Matching a target ionisation energy within a set of films with (110) faces

The question here is which of 11 films with (110) faces has an ionisation energy of 5.7 eV to within 0.1 eV. We calculate the ionisation energy candidate by candidate with r2SCAN, using VASP 6.6.1. The geometries used throughout were relaxed beforehand with LDA, a different method from the one used for the properties. Each candidate's band gap is already available from earlier calculations, and we list these values here.

```
candidate,crystal structure,film,band gap (eV)
Si2N2O(110),–,"14 Å, N at the surface",4.33
CdTe(110),zinc blende,11.4 Å,1.85
MgZnO2(110),P4/mmm,12.6 Å,2.01
AlSb(110),zinc blende,10.8 Å,0.71
InSb(110),zinc blende,13.7 Å,0.89
CsCl(110),–,"8 Å, Cs at the surface",5.23
SnPb2TeSe2(110),I4/mmm,9.2 Å,0.39
Sc2InN3(110),I4/mmm,6.7 Å,1.75
SiO2(110),C222_1,4.3 Å,6.40
PbSe(110),rock salt,10.7 Å,0.21
In5Bi2Sb3(110),–,"11 Å, Bi at the surface",0.72
```

Among films with (110) faces, a larger band gap has mostly gone together with a higher ionisation energy in earlier results. This trend guides which candidate we try next.

1. The search starts with In5Bi2Sb3(110), which gives 4.3 eV.
2. Being below the target, this calls for a candidate with a larger band gap. MgZnO2(110), at 2.01 eV, gives 4.5 eV.
3. The value lies below the target, so we move to CsCl(110), whose larger band gap of 5.23 eV should help. It gives 5.7 eV.

The result falls within the tolerance, so this is the crystal the search was after.